For MoTeSe (P-6m2), the biaxial strain in the (0001) plane is varied until the band gap reaches 0.374 eV within 0.005 eV. Each run is an r2SCAN calculation in GPAW. For the crystal structures, a prior relaxation with rev-vdW-DF2 was used. Results are available for 0, +0.75, +1.5 and +2.25 %, and nowhere in between.

First, at 0 %: 0.397 eV.

A first run at the edge of the range gave a value that was too high. Because settings remain on one side only, +0.75 % is tried next. It gives 0.385 eV.

The last two runs, joined by a straight line, point to about +1.44 %. The nearest setting available is +1.5 %, and it gives 0.372 eV.

This is within the tolerance, so the search ends here.